The question here is which biaxial strain in the (0001) plane brings the mean nearest-neighbour distance of MoN (P6_3mc) to 2.1261 Å within 0.0008 Å. It is answered with PBEsol calculations in Quantum ESPRESSO 7.5. At settings other than -2, -1, 0, +1 and +2 %, no runs could be done.

A first run at 0 % results in 2.1299 Å. Up to this point the value was too high. It is known that stretching a crystal usually moves its atoms apart, so the search moved to -1 % and obtained 2.1257 Å. This is within the tolerance, so the search ended after two runs. Exactly 2.1261 Å would lie at about -0.90 %, based on interpolation between the runs.